MnCo2WP2 (Pmn2_1): determination of the biaxial strain in the (100) plane required for a specified density

We require the biaxial strain in the (100) plane that brings the density of MnCo2WP2 (Pmn2_1) to 9.896 g/cm³ (tolerance 0.020 g/cm³). Runs were made with MACE at the MACE-MPA-0 level. For this study, calculations are possible at 0, +1, +2 and +3 % and at no other setting.

A first calculation at 0 % yields 10.004 g/cm³. With the current result too high, the search moves to +2 %, because stretching a crystal usually lowers its density. The new value is 9.796 g/cm³.

On a linear estimate the target lies at roughly +1.0 %, so the next run was at +1 %. It gives 9.896 g/cm³. That is close enough to the target, and the search stops at this point.